We run VASP 6.6.1 with PBEsol at several values of the share of Ge replaced by Si until the band gap of SrGaGeH (P3m1) lies within 0.006 eV of 0.388 eV. The setup permits runs at 0, 33.3, 66.7 and 100 %. No intermediate or further settings enter the calculation.

The first run, at 100 %, gives 0.272 eV. With the first setting at the edge of the range and its value too low, the search has only one direction to go. It proceeds to 66.7 %, which gives 0.295 eV.

The direction is right and the step too small. We run next at 0 %, which yields 0.390 eV. This lies within the tolerance, and the search ends after three runs. An interpolation between the runs gives 0.388 eV at roughly 1.4 %.

We collect every run from the steps above in the following table, in the order of execution.

| share replaced (%) | band gap (eV) |
|---|---|
| 100 | 0.272 |
| 66.7 | 0.295 |
| 0 | 0.390 |